**Looking through crystals with the cubic perovskite structure for a given maximum atomic spin moment**

This section describes a search among 8 crystals with the cubic perovskite structure for a maximum atomic spin moment of 1.95 μB, allowing 0.10 μB. Candidates are calculated one at a time with PBE in SIESTA.

Earlier calculations provide the volume per atom of every candidate. These values are collected in the following table.

| candidate | volume per atom (Å³) |
|---|---|
| BaFeO3 | 12.42 |
| CaFeO3 | 10.83 |
| SrCoO3 | 11.34 |
| CsMnF3 | 16.41 |
| BaMnO3 | 12.40 |
| KMnF3 | 15.01 |
| CaFeH3 | 8.80 |
| SrVO3 | 11.50 |

We know from earlier results that, within crystals with the cubic perovskite structure, a larger volume per atom usually comes with a larger maximum atomic spin moment, and we let this guide the choice.

The search opens with BaMnO3, which gives 2.75 μB. To bring the value down, the next candidate is SrCoO3, with a smaller volume per atom, namely 11.34 Å³. Its result is 1.89 μB. With this value inside the tolerance, the search is complete after two runs, and this crystal is the one sought.